## A screen of crystals that contain yttrium for a given elastic constant C11

This record asks which of 16 crystals that contain yttrium has an elastic constant C11 of 67.19 GPa, to within 10.00 GPa. The elastic constant C11 is calculated for one candidate at a time with MACE-MPA-0 in MACE 0.3.16.

The candidates and their mean nearest-neighbour distances, as obtained in earlier calculations, are as follows:

| candidate | structure | mean nearest-neighbour distance (Å) |
|---|---|---|
| LaYBe3As4 | P-6m2 | 2.37 |
| Y2O3 | P-3m1 | 2.29 |
| LuY3O6 | R3 | 2.23 |
| SmY | NiAs type | 3.57 |
| LaYTi2O6 | P4/mmm | 2.12 |
| YScIn2N4 | I-4m2 | 2.29 |
| LaYAl2O6 | P-3m1 | 1.96 |
| Y2O3 | Ia-3 | 2.27 |
| LaYSc2O6 | Fm-3m | 2.19 |
| Y2AlCoO6 | P-6m2 | 1.97 |
| YPtSn2 | P4/mmm | 3.14 |
| YScAs2 | P4/mmm | 2.84 |
| Ba2YNbO6 | P4/mmm | 2.25 |
| YTl3 | Cu3Au type | 3.38 |
| Y2MnNiO6 | P-6m2 | 2.00 |
| Y2Ga3N5 | R-3m | 2.24 |

Earlier work on crystals that contain yttrium suggests that their mean nearest-neighbour distances and elastic constants C11 mostly move in opposite directions, a larger mean nearest-neighbour distance going with a lower elastic constant C11. That guided the selection here. Starting with LaYSc2O6, the calculated elastic constant C11 is 341.02 GPa. With the result too high, the next choice is SmY, which has a larger mean nearest-neighbour distance (3.57 Å). The calculation gives 75.02 GPa. This crystal meets the target within the tolerance, and the search finished after two runs.